Which of the crystals that contain palladium has the wanted maximum zone-centre phonon frequency without LO shift

Here the target is a maximum zone-centre phonon frequency without LO shift of 326.55 cm⁻¹, within 9.00 cm⁻¹. There are 11 crystals that contain palladium to choose from. We work through them one at a time with MACE-MPA-0 in MACE 0.3.16. We start from known values. Earlier calculations give the volume per atom listed here for each candidate.

```
candidate        structure  volume per atom (Å³)
PdPtSi                P3m1                15.411
NiPd                P4/mmm                13.247
Fe2Ni5Pd4Pt             Pm                13.189
NiPdBi2              P-3m1                21.427
CdPdO2              P4/mmm                12.635
Pd2SiGe               Pmm2                14.982
In3Ag2Au3Pd4          Imm2                17.703
Nb3Pd4WSi4              Pm                14.666
BaPd2SbP              P4mm                23.602
Li2GaPd              F-43m                14.226
YPdSn         half-Heusler                25.022
```

For crystals that contain palladium, earlier results link volume per atom and maximum zone-centre phonon frequency without LO shift. Where the volume per atom is larger, the maximum zone-centre phonon frequency without LO shift is mostly lower. That steers the search.

The first candidate is YPdSn. Its maximum zone-centre phonon frequency without LO shift comes out at 136.80 cm⁻¹. The result is below the target. We move to In3Ag2Au3Pd4, with a smaller volume per atom of 17.703 Å³. Its result is 151.47 cm⁻¹. That is too low. So we pick a crystal with a smaller volume per atom: CdPdO2, whose volume per atom is 12.635 Å³. It gives 573.26 cm⁻¹. A straight line through the last two results puts the target at a volume per atom of about 15.599 Å³. Of the candidates left, PdPtSi comes nearest, at 15.411 Å³, and it gave 322.63 cm⁻¹. That matches 326.55 cm⁻¹. The search ends after four runs.